We search 12 crystals that contain phosphorus for a crystal with a band gap of 0.85 eV, accepting deviations up to 0.07 eV. Each candidate is calculated separately with LDA in Elk. As a preliminary step, the crystal structures had been relaxed with PBE, and these structures were then used unchanged. Already available for every candidate is the mean atomic mass, listed in the following table.

| candidate | structure | mean atomic mass (u) |
|---|---|---|
| GaB3P4 | P-43m | 28.3 |
| B4PN3 | P-43m | 14.5 |
| Al4PN3 | P-43m | 22.6 |
| In4PN3 | P-43m | 66.5 |
| Ca3PF3 | Pm-3m | 29.7 |
| Ga2PN | P-4m2 | 46.1 |
| AlGa2InP4 | Pm | 50.6 |
| YPbPO | P4/mmm | 85.8 |
| LaP | rock salt | 84.9 |
| Al4As3P | P-43m | 45.5 |
| KZnP | P6_3/mmc | 45.2 |
| GaAlP2 | P-4m2 | 39.7 |

Since earlier results for crystals that contain phosphorus show a smaller band gap mostly accompanying a higher mean atomic mass, this relation serves as a guide in the search.

The search starts with Ca3PF3, whose band gap is calculated to be 2.07 eV. Because the last result is too high, we move to In4PN3, whose mean atomic mass of 66.5 u is higher. The calculation yields 0.00 eV. From the last two results on a straight line, the target lies at about 51.4 u in mean atomic mass. The run on AlGa2InP4 (50.6 u) gives 0.88 eV. This lies within the tolerance around the target of 0.85 eV, so this crystal is the one sought, found after three runs.